The aim here is to find the pressure at which Al2O3 (R-3c) has a minimum direct gap of 8.972 eV, give or take 0.020 eV, using calculations with G0W0@PBEsol in VASP. Before any of these values were calculated, the structures were relaxed using PBEsol. The calculations can only be run at a fixed set of settings, however: 0, 1.5, 3 and 6 GPa.

At 0 GPa, the starting point, the result is 8.836 eV.

The search began at an extreme setting, and the result came out too low. That leaves settings on one side only. Trying 1.5 GPa next gives 8.923 eV.

On a straight line through the last two points, the target falls at about 2.3 GPa. The closest setting we can use is 3 GPa, and it yields 9.008 eV.

Neither 1.5 GPa nor 3 GPa will do, although the target of 8.972 eV sits between their results. These are neighbouring settings, so nothing in between is available. The best that can be offered is 3 GPa, at 9.008 eV, while a linear estimate places the ideal setting near 2.4 GPa.

The full sequence of calculations, as described above, is set out in the table below.

```
pressure (GPa)  minimum direct gap (eV)
0                                 8.836
1.5                               8.923
3                                 9.008
```